The task is to find the share of Cl replaced by I at which the lattice parameter a of CrCl3 (single layer) reaches 7.0014 Å, to within 0.0400 Å. Calculations with MACE-MPA-0 in MACE are used to answer it. Runs are limited to 0, 16.7, 66.7, 83.3 and 100 %, and no intermediate settings are available.

The first run, at 83.3 %, gives 6.8810 Å. The result falls short of the target, but one run cannot show the trend. A second run at 66.7 % gives 6.7806 Å. Wrong direction: the next run was therefore at 100 %, on the opposite side, and gives 6.9738 Å. This meets the target of 7.0014 Å within tolerance. The search is complete after three runs.